Screening crystals of two elements for a target minimum direct gap

Target: a minimum direct gap of 3.15 eV, within 0.10 eV, among 10 crystals of two elements. Candidates are calculated sequentially with WC in SIESTA. These calculations start from structures that had already been relaxed with r2SCAN. The mean atomic mass of each candidate is already known and is listed below.

| candidate | mean atomic mass (u) |
|---|---|
| Mg3As2 (Pn-3m) | 44.6 |
| Cr2O3 (R-3c) | 30.4 |
| Sr2Ge (Pnma) | 82.6 |
| Sr2Sn (Pnma) | 98.0 |
| Ag2S (Pn-3m) | 82.6 |
| FeSe2 (Pnnm) | 71.3 |
| GeO2 (P6_222) | 34.9 |
| GeC (wurtzite) | 42.3 |
| SiO2 (C2/c) | 20.0 |
| Cu2S (Pn-3m) | 53.1 |

Among crystals of two elements, a higher mean atomic mass has mostly gone with a smaller minimum direct gap in earlier results. The search uses this to decide which candidate to try.

For the first candidate, Sr2Ge, the result is 0.39 eV.

The last result is short of the target, so the search moves to GeC, which has a lower mean atomic mass (42.3 u). It returns 2.94 eV.

Drawing a straight line through the two most recent results points to a mean atomic mass near 39.0 u. We therefore try GeO2 (34.9 u) and obtain 3.15 eV.

With 3.15 eV, GeO2 is within tolerance of the target. In total, three runs were needed.